There are 11 crystals that contain indium to choose from. We want a band gap of 2.105 eV, with a tolerance of 0.100 eV. VASP computes one candidate at a time with mBJ. Before these calculations, the structures had been relaxed with PBEsol.

The table below lists the known mean atomic mass of each candidate.

| candidate | mean atomic mass (u) |
|---|---|
| AlGaIn2S6 (P1) | 51.87 |
| In2Cd3SnO8 (Cm) | 58.11 |
| LiInO2 (R-3m) | 38.44 |
| ScZnInO4 (R3m) | 41.31 |
| AlInCu2O4 (C2/m) | 41.61 |
| Al3GaIn2N6 (Cm) | 38.70 |
| ScInSeO2 (P2/m) | 54.15 |
| InAgSeS (Cc) | 83.43 |
| Y2GaInO6 (P-6m2) | 45.83 |
| AlInS3 (C2/m) | 47.60 |
| GaInP2 (P-4m2) | 61.62 |

We limit the rule to crystals that contain indium. For these, earlier results show that a higher mean atomic mass mostly means a smaller band gap. The next candidate is chosen accordingly.

The first calculation is for ScZnInO4. It yields 3.401 eV.

The result lies above the target. So we move to a higher mean atomic mass. ScInSeO2, with 54.15 u, gives 0.591 eV.

The linear estimate from the last two results is a mean atomic mass of about 47.23 u. The closest remaining candidate is AlInS3, with 47.60 u. Its result is 2.151 eV.

The result meets 2.105 eV. So this crystal is the answer.